The task is to find the biaxial strain in the (001) plane at which Sr2HfRuO6 (P4/mcc) has a mean nearest-neighbour distance of 2.1615 Å, within 0.0010 Å, using MACE-MPA-0 calculations in MACE. Here the choice is restricted: a run can be set up at -1.2, 0, +1.2 and +2.4 %, but nowhere else.

A first calculation is made at +2.4 %. It returns 2.1669 Å. It is well established that stretching a crystal usually moves its atoms apart. Given that the current value is too high, 0 % is the natural next choice, and it yields 2.1541 Å. Going by a straight line through the last two runs, the target should be near +1.4 %. The nearest setting, +1.2 %, produces 2.1610 Å. That meets the target within the tolerance, so no further runs are needed.